To find the strain along [001] under uniaxial stress at which SrLi2Ta2O7 (I4/mmm) had a mean nearest-neighbour distance of 2.0551 Å, within 0.0006 Å, a series of PBE calculations was run in VASP. Runs could be performed only at -1.5, 0, +1.5 and +3 %.

A first run was made at 0 % and gave 2.0514 Å. At this stage the result was too low. It is known that stretching a crystal usually moves its atoms apart, so the search moved to +3 %. There the value was 2.0595 Å. A straight line through the last two runs reached the target at about +1.4 %. The nearest available setting was +1.5 %, which gave 2.0552 Å. This was within the tolerance, and the search ended there.